**Matching a target mean nearest-neighbour distance within crystals of space group C2/m**

Calculations with LDA in SIESTA 5.4.2 are used, one candidate at a time, to find which of 10 crystals of space group C2/m reaches a mean nearest-neighbour distance of 2.37 Å, allowing 0.03 Å. The candidates are listed below together with their known mean atomic mass.

```
candidate,mean atomic mass (u)
PtSn3Te8,131
Sr2ZrSnO6,48
YSc2GaN4,38
Ti3SiSe8,67
MoP2,53
Si6GeSnO16,26
ZrHfS4,66
CaMgSe2,56
Zr4Hf3N7,71
Hf2In2O7,64
```

Among crystals of space group C2/m, a higher mean atomic mass has generally gone together with a larger mean nearest-neighbour distance in earlier results, which helps to decide which candidate to try.

1. The crystal Sr2ZrSnO6 comes first, and its mean nearest-neighbour distance turns out to be 2.14 Å.
2. That is too low, so a crystal with a higher mean atomic mass is chosen next: ZrHfS4, whose mean atomic mass is 66 u. It gives 2.52 Å.
3. The last two results, taken on a straight line, point to a mean atomic mass of about 59 u, so CaMgSe2 is chosen, whose mean atomic mass of 56 u is closest among those left. It gives 2.66 Å.
4. The rule of thumb fails for CaMgSe2, whose result lies further from the target than before. Evidently the mean atomic mass is not the only factor, and the search proceeds. As the result is too high, the search moves to a lower mean atomic mass and takes MoP2 (53 u), which comes out at 2.37 Å.

The result lies within the allowed deviation from the target, and this crystal ends the search.